# Among crystals of space group P3m1, one crystal with the wanted longitudinal speed of sound

This search covers 12 crystals of space group P3m1. The target is a longitudinal speed of sound of 5.5 km/s, within 0.2 km/s, calculated with PBEsol in VASP for one candidate at a time.

The volume per atom of every candidate is known from previous calculations and is tabulated as follows.

```
candidate   volume per atom (Å³)
Cd2HgSe3                   28.51
AlGaIn2P4                  22.75
Al3As2P                    22.08
Ga2BP3                     17.15
LaYTe3                     33.64
Cd2HgS3                    25.05
LaYS3                      23.99
Mg2ZnCdTe4                 32.22
MgCdTe2                    33.83
MgGeSnS3                   20.26
GaBPN                      11.70
Mg4SiGeO8                  10.73
```

The choice is guided by earlier results for crystals of space group P3m1: in these, a larger volume per atom mostly accompanies a lower longitudinal speed of sound.

The first candidate is Cd2HgSe3, whose longitudinal speed of sound comes out as 3.3 km/s. Since the result is too low, MgGeSnS3 is chosen next for its smaller volume per atom of 20.26 Å³. The result is 5.4 km/s. This crystal is the one sought, and the search ends here.